Target: an energy above the undeformed crystal of 13 meV/atom for AlN (zinc blende), within 2 meV/atom. The isotropic strain is varied in r2SCAN runs with the unnamed plane-wave code. The only available settings are +0.5, +1, +1.5, +2, +2.5 and +3 %.

At +2 %, the first run gives 23 meV/atom. The current result is too high. This points to +1.5 %, because the energy rises as the crystal is deformed further, and the run at +1.5 % gives 13 meV/atom. With this result inside the tolerance, the search is complete.